To find the biaxial strain in the (111) plane at which the band gap of RbAlO2 (Fd-3m) comes to 3.47 eV (within 0.01 eV), I did a series of PBE+D3 calculations with CP2K. Before these calculations, I relaxed the structures with PBEsol. Only -1.6, -0.8, 0, +0.8 and +1.6 % are available as settings for these runs.

I started at 0 %, which gave 3.42 eV. It came out too low. To find out which way to go, I ran −1.6 % as well and got 3.47 eV. Since that falls inside the tolerance, no further runs were needed. In total it took two runs.